## A search among crystals that contain beryllium for a given longitudinal speed of sound

The question here is which of 13 crystals that contain beryllium has a longitudinal speed of sound of 4.8 km/s, within 0.1 km/s, where the longitudinal speed of sound is calculated with MACE-MPA-0 in MACE 0.3.16 one candidate at a time. The following table lists the mean atomic mass of all candidates, which is already available.

| candidate | structure | mean atomic mass (u) |
|---|---|---|
| Be2GeSnAs4 | I-4 | 63.63 |
| Zn5BeTeS5 | P3m1 | 51.98 |
| VBeN2 | P6_3/mmc | 21.99 |
| BeHg2SeS2 | P3m1 | 92.21 |
| CrBe2Co | Heusler | 32.24 |
| BaBe2As2 | I4/mmm | 61.04 |
| BeCd4Se5 | I-4 | 85.35 |
| VBeAg2Se4 | I-4 | 73.95 |
| ZnBeS2 | P-4m2 | 34.63 |
| ZnBePb2As4 | I-42m | 98.56 |
| Zn4BeSe5 | I-4 | 66.54 |
| Be4InAu3 | R3 | 92.72 |
| Zn2BeHgTe4 | Pm | 106.35 |

Earlier results for crystals that contain beryllium show that those with a higher mean atomic mass mostly have a lower longitudinal speed of sound, and this guides which candidate to try next.

A first calculation for Zn5BeTeS5 gives a longitudinal speed of sound of 5.1 km/s. Because the result is too high, we choose BaBe2As2 next, whose mean atomic mass of 61.04 u is higher. Its value is 4.8 km/s. Since the result agrees with the target value, 4.8 km/s, within the tolerance, this is the crystal we wanted.